We're searching for the strain along [100] under uniaxial stress that gives Y4AlPd4Bi (P4/m) a mean nearest-neighbour distance of 2.869 Å, plus or minus 0.001 Å, by running MACE-MPA-0 in MACE at several settings. The set of possible runs is limited to -3, -1.5, 0, +1.5 and +3 %.

The first run, at -1.5 %, gives 2.849 Å. The value so far is too low. We know that stretching a crystal usually moves its atoms apart, so the next setting should lie on the side that corrects this. That points to +1.5 %, which gives 2.867 Å. We moved in the right direction but fell short, so the next run is further on, at +3 %, giving 2.869 Å. Since this is within the tolerance of the target value, there is no need for another run.